## W2MoSe2S4 (single layer): the biaxial strain in its plane required for a specified minimum direct gap

To locate the biaxial strain in its plane giving a minimum direct gap of 1.528 eV (within 0.020 eV) for W2MoSe2S4 (single layer), a series of PBEsol calculations was run in GPAW. The grid of settings comprised 0, +1, +2 and +4 % only.

Starting at +4 %, we obtained 1.342 eV.
A value that was too low came from the first run, which used an extreme setting. The remaining settings all lay on one side, so +1 % was taken next, with a result of 1.648 eV.
A linear estimate from the last two runs placed the target near +2.2 %, so the next run was made at +2 %, the closest available setting. It gave 1.539 eV.
This agreed with the target of 1.528 eV within the tolerance, and no more runs were needed after three runs.